The question here is which biaxial strain in the (0001) plane gives WS2 (R3m) a minimum direct gap of 1.556 eV, within 0.030 eV. It is answered by a series of LDA calculations in ABINIT 10.8.3. The crystal structures were relaxed beforehand with a different method, rev-vdW-DF2. Calculations are available only at the settings -2.4, -1.2, 0, +1.2 and +2.4 %.

Starting at 0 %, the calculation produces 1.847 eV. The first result exceeds the target. To learn which way the value changes, a second run is made at -2.4 %, and it yields 2.216 eV. From the last two runs, a linear estimate puts the target at roughly +1.9 %. At +2.4 %, the nearest setting available, the result is 1.544 eV. This is close enough to the target of 1.556 eV, and the search stops.